Question: at which strain along the line at right angles to a shortest lattice vector under uniaxial stress does the mean nearest-neighbour distance of NbSbC2 (single layer) reach 2.0698 Å, within 0.0008 Å? Calculations with PBEsol in GPAW 26.7.0 are used to find out. Calculations are limited to -2.4, -1.2, 0, +1.2 and +2.4 %.

Beginning with 0 %, the value comes out at 2.0832 Å. So far the value is too high. Known from physics: stretching a crystal usually moves its atoms apart. Next run uses -2.4 % and gives 2.0695 Å. This meets the target of 2.0698 Å. Search ends.